We want to know the strain along [010] under uniaxial stress for which the volume per atom of AlGaAsP (Pmm2) comes to 22.12 Å³ within 0.01 Å³. Calculations with GFN1-xTB, carried out in tblite, will tell us. The calculations in this exercise can only be run at the following settings: -2.4, -1.6, -0.8 and 0 %.

Our first run is at 0 %, and it comes out at 22.20 Å³.

Since the value is too high and stretching a crystal usually gives it more volume, there is no need to test settings on the other side. The next run, at -0.8 %, produces 22.12 Å³. Since the value now falls within the tolerance, no further runs are needed, and the search finishes after two runs.